The aim is to find, among 10 crystals of two elements, one with a Fermi velocity of 3.208 ×10⁵ m/s (tolerance 0.070 ×10⁵ m/s). Each candidate is calculated in turn with PW91 in ABINIT. Structures were not relaxed at this level but taken from a PBE relaxation. The mean atomic mass of each candidate is already known:

```
candidate          mean atomic mass (u)
TiCo (CsCl type)                  53.40
VW (Cmmm)                        117.39
TiS (NiAs type)                   39.96
TiW (Cmmm)                       115.85
NbN (wurtzite)                    53.46
ScTa (P4/mmm)                    112.95
NbN (zinc blende)                 53.46
TiS (zinc blende)                 39.96
TiW (CsCl type)                  115.85
FeCo (CsCl type)                  57.39
```

Previous results for crystals of two elements say that a higher mean atomic mass mostly means a higher Fermi velocity, at least within this group. The search relies on that.

ScTa first: 3.299 ×10⁵ m/s. Since the value is too high, a lower mean atomic mass is needed. FeCo, with 57.39 u, gives 3.622 ×10⁵ m/s. FeCo goes the wrong way relative to the trend. Mean atomic mass alone does not decide the outcome. Since the value is too high, a lower mean atomic mass is needed. TiS (NiAs type), with 39.96 u, gives 2.671 ×10⁵ m/s. From a straight-line estimate the target should lie at a mean atomic mass of about 49.80 u. Next is TiCo (53.40 u), giving 3.009 ×10⁵ m/s. The result is too low. NbN (wurtzite), whose mean atomic mass is 53.46 u and so higher, gives 3.170 ×10⁵ m/s. This crystal meets the target within the tolerance. Total: five runs.